## Selecting from films that contain magnesium by surface energy

Among 10 films that contain magnesium, one with a surface energy of 0.21 J/m², within 0.02 J/m², is sought. The surface energy is obtained with SevenNet-0 in SevenNet, one candidate per run.

The following values of the mean nearest-neighbour distance come from earlier calculations on the candidates.

```
candidate	crystal structure	film	mean nearest-neighbour distance (Å)
Mg2SeS(010)	Pmmn	21.3 Å	2.6256
Sr2MgSb2(100)	Cmc2_1	7.1 Å	3.0083
MgTi2O5(001)	Cmcm	15.2 Å	1.8689
Li2Mg3Au(10-10)	P-3m1	16.1 Å	2.8125
MgSnO3(001)	C2/m	18.1 Å	1.9817
MgCd3(111)	Cu3Au type	5.1 Å	3.1287
Mg2Cd3Te5(11-20)	R3m	6.9 Å	2.7858
MgAl5(010)	C2/m	7.3 Å	2.7721
BaMg2(10-10)	P6_3/mmc	17.0 Å	3.3694
Mg2CuAgAs2(001)	P-4m2	13.3 Å	2.7391
```

The candidates are films that contain magnesium. For such films that contain magnesium, earlier results link a larger mean nearest-neighbour distance with a lower surface energy in most cases. The choice relies on this link. Starting with Li2Mg3Au(10-10), the result is 0.59 J/m². The value exceeds the target, so the search moves to a larger mean nearest-neighbour distance. BaMg2(10-10), at 3.3694 Å, gives 0.22 J/m². This crystal meets the target, which ends the search.